Of 10 crystals of space group Amm2, one was sought with an effective electron mass of 0.37 mₑ, within 0.04 mₑ. The effective electron mass was calculated candidate by candidate, using PBEsol in VASP 6.6.1. Earlier calculations had given the minimum direct gap for every candidate. These values are listed below.

| candidate | minimum direct gap (eV) |
|---|---|
| TiGeO3 | 2.29 |
| Hf4ZnCdO10 | 3.59 |
| Li8SiSnO8 | 3.33 |
| NaCuCl2 | 1.14 |
| Ag5PS4I2 | 1.31 |
| TiSnPb2O6 | 2.20 |
| Ga3AlAs4 | 0.65 |
| Zr2TlSbO6 | 2.64 |
| BaSi2PbO6 | 3.34 |
| CsRbAu2O4 | 1.86 |

For crystals of space group Amm2, earlier results showed minimum direct gap and effective electron mass rising together: where the minimum direct gap was larger, the effective electron mass was mostly larger as well. The candidates were chosen accordingly.

A first calculation on BaSi2PbO6 gave an effective electron mass of 0.49 mₑ.

Since the value was too high, the next candidate needed a smaller minimum direct gap. Li8SiSnO8, at 3.33 eV, was run and gave 0.65 mₑ.

Contrary to the guide, Li8SiSnO8 gave a result further from the target, which showed that the minimum direct gap was not all that counted. Search continued. To bring the value down toward the target, a smaller minimum direct gap was tried: Zr2TlSbO6, at 2.64 eV, which gave 0.37 mₑ.

The value fell within the tolerance, so the search ended with this crystal.